# Selection among crystals of 5 elements by transverse speed of sound

This entry searches 13 crystals of 5 elements for a transverse speed of sound of 1.84 km/s. A deviation of 0.06 km/s is accepted. Each candidate is calculated in turn with PET-MAD-S 1.6 in UPET. Already known for all candidates is the mean atomic mass. It appears in the table.

\begin{tabular}{lrr}
\hline
candidate & structure & mean atomic mass (u) \\
\hline
Al2GaCd3Sb3Te3 & Cm & 101 \\
Al3Ga3SbAs3P2 & Cm & 58 \\
Ga2InCu3Se3S3 & P31m & 65 \\
Zn2AlAgSeS3 & Cm & 55 \\
Na3LiAgBr2Cl3 & Imm2 & 45 \\
ZnCd2HgTe2Se2 & Pm & 113 \\
Al3In3Sb2AsP3 & Aem2 & 70 \\
Ga2In6Te6SeS & P1 & 107 \\
ZnCd3TeSeS2 & Pm & 84 \\
ZrHfTiRuN4 & P2/m & 59 \\
Al2Ga2SbAsP2 & Pm & 57 \\
Zn3Cd3Te4SeS & P1 & 96 \\
AlGa2Cd3Sb3Te3 & Cm & 104 \\
\hline
\end{tabular}

Among crystals of 5 elements, a higher mean atomic mass mostly goes with a lower transverse speed of sound. This rule comes from earlier results. It is used to pick the next candidate. The search starts with ZrHfTiRuN4. The result is 3.68 km/s. The target is lower. Hence ZnCd2HgTe2Se2 is tried, whose mean atomic mass is higher at 113 u. Its value is 1.60 km/s. The linear estimate from the last two results is a mean atomic mass of roughly 107 u. Ga2In6Te6SeS, with 107 u, is the closest of those left, and its result is 1.63 km/s. If the last two results are joined by a straight line, the target corresponds to a mean atomic mass of roughly 65 u. Among those not yet calculated, Ga2InCu3Se3S3 (65 u) is nearest, and the result is 2.13 km/s. The last two results, joined by a straight line, suggest a mean atomic mass of about 89 u. Among those left, ZnCd3TeSeS2 (84 u) is closest, and it gives 1.82 km/s. With this result the search is complete after five runs. This crystal is the answer.